Among 12 crystals that contain gallium, one with a minimum direct gap of 1.17 eV, within 0.10 eV, is sought. Calculations with r2SCAN+rVV10 in VASP are run one candidate at a time. Before these calculations, the structures had been relaxed with r2SCAN. For each candidate, the known mean atomic mass is shown in the table.

```
candidate   structure  mean atomic mass (u)
Al2Ga3Sb5        Imm2                 87.19
AlGa3P3N         Pmm2                 42.88
GaB4N5            R3m                 18.30
AlGa4P5         I-4m2                 46.07
Ga2Ru            Fddd                 80.17
GaAlAs2           R3m                 61.64
AlGa2In2P5        R3m                 55.09
GaInCdS4         P222                 60.74
AlGaIn2Sb4         Cm                101.67
Ga2AsP           P3m1                 61.34
Ga3SbN4            Cm                 48.37
Sc2AlGaO6          Cm                 28.26
```

For crystals that contain gallium, earlier results link the mean atomic mass and the minimum direct gap. A higher mean atomic mass mostly means a smaller minimum direct gap. The choice of candidates follows this rule.

We start with GaB4N5, which gives 3.38 eV.

The result is above the target. The next choice is GaAlAs2, with a higher mean atomic mass of 61.64 u. It gives 1.31 eV.

This is too high, so the next candidate has a higher mean atomic mass: Al2Ga3Sb5, with 87.19 u. It gives 0.93 eV.

A straight line through the last two points suggests a mean atomic mass of about 71.05 u. The candidate left that comes nearest is Ga2Ru, with 80.17 u. It gives 1.14 eV.

The result for Ga2Ru is 1.14 eV, which meets the target of 1.17 eV. The search needed four runs.